The task is to find the biaxial strain in the (010) plane at which TaNb5C2N4 (C2/m) has a volume per atom of 10.823 Å³, to within 0.020 Å³. Each run uses PET-OMAD-S in UPET 0.3.1. Runs can only be done at -1.6, -0.8, 0, +0.8 and +1.6 %. Nothing in between is available.

We start at 0 % and obtain 10.717 Å³.

The value so far is too low. Since stretching a crystal usually gives it more volume, the next run moves to +0.8 %, which gives 10.820 Å³.

This meets the tolerance, which ends the search after two runs.